On the biaxial strain in the (0001) plane at which PtS2 (CdI2 type) attains a set maximum zone-centre phonon frequency without LO shift

Target: a maximum zone-centre phonon frequency without LO shift of 325.96 cm⁻¹ for PtS2 (CdI2 type), within 0.40 cm⁻¹, reached by adjusting the biaxial strain in the (0001) plane. Each run is a PBE+D3(BJ) calculation in GPAW. Only the settings -1, 0, +1 and +2 % can be used for runs.

At 0 %, the first result is 330.50 cm⁻¹. This lies above the target. For a second point, the run at +2 % gives 325.92 cm⁻¹.

This is close enough to the target. The search was completed in two runs. Exactly 325.96 cm⁻¹ would be expected at about +1.98 %, interpolating between runs.